### Screening of crystals that contain cadmium for a set band gap

Here, 13 crystals that contain cadmium are candidates, and the task is to find one whose band gap is 1.06 eV, within 0.08 eV. Band gap is calculated for each in turn with r2SCAN+D4 in VASP 6.6.1. The crystal structures had been relaxed with r2SCAN before these calculations. Below, the known mean atomic mass is given for each candidate.

```
candidate    structure  mean atomic mass (u)
Cd4Sb2Se         P-6m2                 110.3
Cd3HgS4             Cm                  83.3
Zn2Cd9HgS12         Cm                  72.0
MgCdS2             R3m                  50.2
AlCdAsSe           R3m                  73.3
CdSbS2Br          C2/m                  75.6
Mg3Zn2CdTe6       P3m1                  90.1
Mg3Zn4CdO8          Pm                  35.9
Cd5Te3Se2           Cm                 110.3
CdHgTeS           P3m1                 118.2
GaCdAsSe           R3m                  84.0
Mg2Cd3O5          Imm2                  46.6
MgZnCd2O4         Amm2                  47.3
```

In earlier results for crystals that contain cadmium, crystals with a higher mean atomic mass mostly show a smaller band gap, and the candidates are chosen accordingly. For the first candidate, Cd5Te3Se2, the result is 0.96 eV. Too low. Next comes GaCdAsSe, whose mean atomic mass is lower at 84.0 u, and it gives 0.58 eV. With GaCdAsSe, the result moved away from the target, against expectation from mean atomic mass. Other factors play a part, and the search goes on. Zn2Cd9HgS12 follows, as its mean atomic mass of 72.0 u is lower and the last result was too low. The result is 1.50 eV. Using a straight line through the last two results, the target mean atomic mass is about 77.7 u. Among the remaining candidates CdSbS2Br is closest, at 75.6 u, and yields 1.84 eV. Contrary to the rule of thumb, the value for CdSbS2Br is further from the target, so more than mean atomic mass matters. The search proceeds. Since the result is too high, Cd3HgS4 is chosen for its higher mean atomic mass (83.3 u). It gives 1.06 eV. This matches the target of 1.06 eV within the tolerance, and after five runs the crystal sought has been found.